Our candidates are 11 films that contain tungsten. The goal is a density of states near the Fermi level of 0.49 states/eV per atom, within 0.02 states/eV per atom. Each calculation uses r2SCAN in VASP and covers one crystal. Earlier calculations give the mean nearest-neighbour distance of each candidate. Here they are.

```
candidate      crystal structure   film  mean nearest-neighbour distance (Å)
WMo2(110)                 I4/mmm  4.4 Å                                 2.56
WAs(110)                  I4_1md  7.1 Å                                 2.50
TiWO4(100)                Pmn2_1  7.1 Å                                 1.88
VWSi4(110)                  C2/m  8.8 Å                                 2.51
WSi2(110)                 I4/mmm  9.1 Å                                 2.52
AlRu2W(110)              Heusler  4.3 Å                                 2.50
RhW(100)                    Pmma  8.8 Å                                 2.61
NbW3(010)                   Cmmm  4.5 Å                                 2.59
TaW3Si8(001)                C2/m  7.9 Å                                 2.53
Ta2WMo2(010)                Fmmm  4.6 Å                                 2.62
WMoSi3Ge(010)               Amm2  9.1 Å                                 2.53
```

Earlier results for films that contain tungsten show that those with a larger mean nearest-neighbour distance mostly have a higher density of states near the Fermi level. We use this to guide the choice.

We start with Ta2WMo2(010). The result is 1.14 states/eV per atom. Too high. The next candidate should have a smaller mean nearest-neighbour distance. We choose TiWO4(100), whose mean nearest-neighbour distance is 1.88 Å, and get 0.39 states/eV per atom. That is too low. So next we pick a crystal with a larger mean nearest-neighbour distance: WAs(110), at 2.50 Å. It gives 0.50 states/eV per atom. So the search ends here, after three runs. This is the crystal we wanted.